Among 13 crystals that contain lithium, one with a band gap of 1.34 eV is wanted, to within 0.20 eV. The band gap is obtained for each candidate in turn with PBEsol, using VASP. Previous calculations give the formation energy for each of the candidates. These values are set out in the table that follows.

```
candidate    structure  formation energy (eV/atom)
LiAgS             Cmcm                     -0.6204
NaLiB2Br8         Amm2                     -0.9565
K3LiO2           Pn-3m                     -1.0518
NaLiMn2Cl6          R3                     -1.3650
LiScBr2N2       P2_1/c                     -1.0417
LiO              P-62m                     -1.4794
Na5Li            P-3m1                      0.0268
Li2Ta2Te3O3         R3                     -1.2506
LiAl2Cd2        P4/nmm                      0.0877
Li6LaSc           R-3m                      0.2440
Li2PbO3         Cmc2_1                     -1.4641
Li6MgCl8         Fm-3m                     -1.8881
Li4BrCl3          C2/m                     -1.8194
```

Previous work on crystals that contain lithium shows that a higher formation energy usually goes with a smaller band gap. Within crystals that contain lithium, this serves as a guide when choosing which candidate to calculate. The first candidate is Li4BrCl3, with a band gap of 5.47 eV. This is too high, so the next candidate has a higher formation energy: LiAgS, with -0.6204 eV/atom. It gives 1.65 eV. Too high, so the search moves to a higher formation energy. Na5Li, at 0.0268 eV/atom, yields 0.00 eV. The search was closed after three runs without a match. On the results so far and the rule guiding the search, the crystal sought should have a formation energy between -0.6204 eV/atom and 0.0268 eV/atom, yet none of the untried candidates falls within that interval. The closest value found was that of LiAgS, at 1.65 eV.